This section seeks, among 11 crystals that contain indium, a crystal whose band gap equals 1.353 eV to within 0.070 eV, with each candidate calculated in turn using PBE+U as implemented in VASP 6.6.1. The geometries were not relaxed anew here, but taken from an earlier relaxation with PBEsol.

For all candidates the mean atomic mass is known in advance, as the following table shows.

```
candidate,mean atomic mass (u)
GaInCu2O4 (P-3m1),47.0
KZnInH6 (P-6m2),25.0
La6InAg (P-6m2),132.0
LiInSe2 (I-42d),69.9
Ba6InAg (P-6m2),130.8
YIn3O6 (R3),52.9
KInSe2 (I-42d),78.0
Cs2InCuCl6 (Fm-3m),65.7
InAg3O2 (R-3m),78.4
GaIn3O6 (R3),51.0
In3Cu5O4 (C2/m),60.5
```

Among crystals that contain indium, a higher mean atomic mass has mostly gone together with a smaller band gap in earlier results, which provides a guide for the search. Starting with Cs2InCuCl6, the calculation gives a band gap of 0.487 eV. The result lies below the target, so the next candidate should have a lower mean atomic mass. This is KZnInH6, whose mean atomic mass is 25.0 u, and it yields 1.330 eV. This crystal thus meets the target of 1.353 eV, which concludes the search.